This section searches for the biaxial strain in the (010) plane that gives TaNbMo2S8 (Imm2) a mean nearest-neighbour distance of 2.450 Å, within 0.001 Å, using GFN1-xTB in tblite. Only the settings -1, 0, +1 and +2 % can be used for runs.

At 0 %, the first calculation gives 2.442 Å. The next run uses +1 %. It was chosen because the value so far is too low and because stretching a crystal usually moves its atoms apart. The result is 2.450 Å. Since this is close enough to 2.450 Å, within the tolerance, no further runs are needed. The search took two runs in total.